### Biaxial strain in the (001) plane needed for a chosen strain normal to the plane in Si3Ge3N8 (Pm)

At which biaxial strain in the (001) plane does the strain normal to the plane of Si3Ge3N8 (Pm) reach 0.63 %, within 0.10 %? Calculations with PBE in VASP 6.6.1 are used to find out. The available settings are limited to -1.6, -0.8, +0.8 and +1.6 %.

First up is +0.8 %, giving -0.60 %. -0.8 % comes next, because the value is too low and a crystal that is stretched in a plane usually gets thinner across it. This run gives 0.60 %. That is within tolerance of the target, so the search stops here after two runs.